At which share of In replaced by Al does the volume per atom of InSe (rock salt) reach 21.06 Å³, within 0.30 Å³? We answer this with AM05 calculations in VASP. Runs can be carried out at 0, 25, 50, 75 and 100 % but not in between or beyond these settings.

At 0 %, the starting point, the result is 24.77 Å³. Next came 50 %, which gave 22.40 Å³. It was chosen because the first run, made at the outermost setting, had produced a value that was too high, leaving only the settings on one side. A linear estimate from the last two results puts the target near 78 %. We therefore run at 75 %, the closest available setting, and obtain 21.07 Å³. That is within the tolerance, so the search stops here.